The task is to find, among 10 crystals that contain silver, one with a Young's modulus of 59.67 GPa within 4.00 GPa. Each candidate is calculated in turn with PET-OMat-S in UPET.

The volume per atom of each candidate is known from earlier calculations:

\begin{tabular}{lrr}
\hline
candidate & structure & volume per atom (Å³) \\
\hline
NaAg3I4 & P-43m & 38.5 \\
Ag2Au3Bi & R32 & 19.9 \\
Ni2Cu3Ag3 & P-6m2 & 14.7 \\
AgPtW2 & Pmm2 & 16.0 \\
ZrAgGe2 & P4/nmm & 18.4 \\
Cu7Ag2Pt3 & P-4m2 & 13.8 \\
CuAg11Sn4 & Amm2 & 19.1 \\
TiAgPt2 & P-6m2 & 16.2 \\
CoAg & NiAs type & 14.5 \\
Al2AgAsSe2 & I-4m2 & 24.8 \\
\hline
\end{tabular}

Among crystals that contain silver, a larger volume per atom has mostly gone with a lower Young's modulus in earlier results, so the search uses this as a guide.

First comes ZrAgGe2. Its Young's modulus is 124.80 GPa. Since the value is too high, the search moves to a larger volume per atom. The choice is Al2AgAsSe2 (24.8 Å³), which gives 61.72 GPa. Match found. The search is complete after two runs.